To find which of 13 crystals that contain hydrogen has a band gap of 4.467 eV within 0.300 eV, I calculated the band gap for one candidate at a time with r2SCAN+D4 in VASP.

The mean atomic mass is already known for every candidate, as listed below.

\begin{tabular}{lrr}
\hline
candidate & structure & mean atomic mass (u) \\
\hline
InHO2 & Pmn2\_1 & 36.96 \\
BaAlCuH6 & F-43m & 25.99 \\
AgHF2 & R-3m & 36.72 \\
BaAlAuH6 & F-43m & 40.81 \\
LiHF2 & R-3m & 11.49 \\
NaHO & Pbcm & 13.33 \\
NaHO & P4/nmm & 13.33 \\
SrH2 & fluorite & 29.88 \\
H4C4NO & C2/c & 8.21 \\
LiH & rock salt & 3.97 \\
CdH2O2 & P-3m1 & 29.28 \\
CsKH2F4 & I422 & 31.25 \\
KH & rock salt & 20.05 \\
\hline
\end{tabular}

What helps in picking candidates is that, for crystals that contain hydrogen, earlier results mostly pair a higher mean atomic mass with a smaller band gap. The first candidate is SrH2, and its band gap comes out at 1.180 eV. To bring the value up, the next candidate needs a lower mean atomic mass. That is NaHO (Pbcm), with 13.33 u, which gives 4.418 eV. So this crystal is the one, found after two runs.